This search asks which of 11 crystals of three elements has a longitudinal speed of sound of 4.65 km/s, within 0.20 km/s. We calculate the longitudinal speed of sound with LDA in GPAW 26.7.0, one candidate at a time.

The following table lists the mean nearest-neighbour distance for each candidate, taken from earlier calculations.

```
candidate         structure  mean nearest-neighbour distance (Å)
Cu3PSe4               P-43m                               2.3351
Sc3Ag2Ir              P-3m1                               2.7982
CaZn3O4               Pm-3m                               2.1748
AlGaAu         half-Heusler                               2.5902
CsPbI3     cubic perovskite                               3.3190
KScO2                  R-3m                               2.2468
MnCrAl2             Heusler                               2.5313
TiSiSe               P4/nmm                               2.5521
Hg2SeS                P-4m2                               2.5552
Cu3AsSe4              P-43m                               2.3532
LiAlSn         half-Heusler                               2.7350
```

This trend holds for crystals of three elements in earlier results: as the mean nearest-neighbour distance gets larger, the longitudinal speed of sound mostly gets lower. It guides which candidate comes next. For KScO2, the first candidate, the calculation yields 7.66 km/s. The result exceeds the target. We pick Sc3Ag2Ir, with a larger mean nearest-neighbour distance of 2.7982 Å, and obtain 4.59 km/s. With this result inside the tolerance, the search is complete.